A crystal with a given band gap among crystals that contain titanium

Among 11 crystals that contain titanium, one with a band gap of 1.394 eV (tolerance 0.100 eV) is sought. Each candidate is calculated in turn with PBEsol in Quantum ESPRESSO 7.5. Earlier calculations give the mean nearest-neighbour distance of each candidate:

| candidate | structure | mean nearest-neighbour distance (Å) |
|---|---|---|
| HfTiO4 | Pmmn | 1.978 |
| Mg2TiO4 | spinel | 1.908 |
| TiRh2W | P4/mmm | 2.707 |
| BaTi2SnO6 | P4/mmm | 2.122 |
| Y2TiPbO6 | R32 | 2.030 |
| TiInO3 | R3c | 2.001 |
| Ti3CrN4 | P4/mmm | 2.048 |
| TiSnPb2O6 | Fm-3m | 2.134 |
| TiTaVC2 | R3m | 2.096 |
| TiO2 | Pbcn | 1.869 |
| Ti3TaAl2N2 | P3m1 | 2.259 |

The choice is guided by earlier results for crystals that contain titanium: a larger mean nearest-neighbour distance mostly means a smaller band gap. The first run, for TiO2, gives 2.654 eV. Above the target, so a larger mean nearest-neighbour distance is needed: Y2TiPbO6, at 2.030 Å, gives 1.478 eV. The result meets 1.394 eV within the tolerance, and this crystal is the one looked for.